At which share of S replaced by Se does the density of SnS2 (R-3m) come to 4.549 g/cm³, within 0.070 g/cm³? Calculations with MACE-MPA-0+D3(BJ) in MACE 0.3.16 are used to answer this. Calculations are available only at the following settings: 0, 33.3, 66.7, 91.7 and 100 %.

The search begins at 33.3 %, which gives 5.087 g/cm³. The value is too high. As a single run gives no direction, a second is made at 66.7 %, giving 5.524 g/cm³. This is further from the target than before, so 0 %, in the opposite direction, is tried next. It gives 4.564 g/cm³. The run at 0 % gives 4.564 g/cm³, which lies within the tolerance. The search ends here, after three runs.